This search uses SevenNet-0 in SevenNet to find out at which pressure the volume per atom of LaAlO3 (Imma) comes to 10.7 Å³, within 0.1 Å³. The available settings are limited to 0, 2, 4 and 8 GPa.

The search opens with a run at 0 GPa. The result is 11.1 Å³. So far the result is too high, and pressure lowers the volume per atom. That points to 4 GPa, and the run there gives 10.9 Å³. By a linear estimate from the last two points, the target sits at about 8.0 GPa. The run at 8 GPa, the closest available, gives 10.7 Å³. This is close enough to 10.7 Å³, and the search ends.